We seek the biaxial strain in the (001) plane at which Sc2GaInN4 (P2_1/m) has a volume per atom of 11.379 Å³ (tolerance 0.020 Å³). The volume per atom is calculated with PET-OMat-S, using UPET 0.3.1. Calculations can only be run at the following settings: -2.4, -1.6, -0.8 and 0 %.

Run 1 at -1.6 %: 11.229 Å³.

So far the result is too low, and stretching a crystal usually gives it more volume. This points to -0.8 %, where we obtain 11.368 Å³. That lies within the tolerance, and the search is complete after two runs.